Our question: at what pressure does the mean nearest-neighbour distance of ReB2 (P6_3/mmc) reach 1.9443 Å, within 0.0007 Å? We answer it with r2SCAN calculations in VASP. Our choice is limited to 0, 2, 4 and 8 GPa. Any other setting is outside what we can compute.

The first run is at 0 GPa. It gives 1.9585 Å. Physics tells us that pressure usually brings the atoms closer together. The value is too high, so we step to 4 GPa. The result is 1.9514 Å. A linear estimate gives about 8.0 GPa. We pick 8 GPa, the closest available setting. The run gives 1.9447 Å. That meets the tolerance. No further runs are needed.